We look for a crystal with a Fermi velocity of 6.513 ×10⁵ m/s, give or take 0.200 ×10⁵ m/s, among 12 crystals that contain bismuth. The Fermi velocity is computed for one candidate after another, with LDA in CP2K.

For each candidate, the mean nearest-neighbour distance from earlier calculations is as follows.

```
candidate	mean nearest-neighbour distance (Å)
BiSe (NiAs type)	3.035
MgAgBi (half-Heusler)	2.857
Co2BiP (P-6m2)	2.354
MgNiBi (half-Heusler)	2.658
ZnPbBi2 (P4/mmm)	3.179
NiBi (NiAs type)	2.606
CdSiBi2 (P3m1)	2.694
CuBiSe2 (R3m)	2.496
CuBiTe2 (R-3m)	2.867
InBi (P4/nmm)	3.072
In2BiSb (P4mm)	3.006
ZnInNiBi (P3m1)	2.532
```

For crystals that contain bismuth, earlier calculations suggest that the mean nearest-neighbour distance and the Fermi velocity tend to rise together: a larger mean nearest-neighbour distance mostly means a higher Fermi velocity. That guides which candidate to try.

First up is CdSiBi2, with a Fermi velocity of 4.328 ×10⁵ m/s. That is too low, so a crystal with a larger mean nearest-neighbour distance is next: In2BiSb, whose mean nearest-neighbour distance is 3.006 Å. It gives 6.596 ×10⁵ m/s. This crystal meets the requirement, which finishes the search after two runs.